Our target is a volume per atom of 35.426 Å³ for Cs2Pb2Br3Cl3 (P4mm), with a tolerance of 0.200 Å³. The quantity to vary is the pressure. Calculations are done with PBEsol in VASP. The allowed settings are 0, 0.5, 1 and 2 GPa, and no others.

A first calculation at 1 GPa yields 36.673 Å³.

We have a value that is too high. It is known that pressure lowers the volume per atom. That points the search toward 2 GPa. With 2 GPa we obtain 35.320 Å³.

The tolerance is met. The search took two runs.